Among 12 crystals with the rock-salt structure, I looked for one with a Debye temperature of 277 K, within 20 K, calculating one at a time with PET-MAD-S 1.6 in UPET. From calculations done before, the volume per atom of each candidate is as follows:

| candidate | volume per atom (Å³) |
|---|---|
| CaSe | 26.25 |
| GeTe | 26.64 |
| TiN | 9.54 |
| ZrN | 12.16 |
| CaO | 13.81 |
| YP | 23.01 |
| MgSe | 20.53 |
| HfN | 11.62 |
| SiSn | 22.61 |
| YN | 14.77 |
| LaSe | 28.39 |
| SnAs | 23.90 |

To choose, I relied on what earlier results show for crystals with the rock-salt structure: where the volume per atom is larger, the Debye temperature is mostly lower.

First up was YN, with a result of 610 K. Since the result was too high, I moved to a crystal with a larger volume per atom, CaSe (26.25 Å³), and got 338 K. The value was above the target. Going to a larger volume per atom meant LaSe, at 28.39 Å³, which gave 249 K. Going by a straight line through the last two results, a volume per atom of about 27.72 Å³ should hit the target. That made GeTe, with 26.64 Å³, the next choice, and it gave 268 K. That matches the target of 277 K, so the search among the crystals ended here after four runs.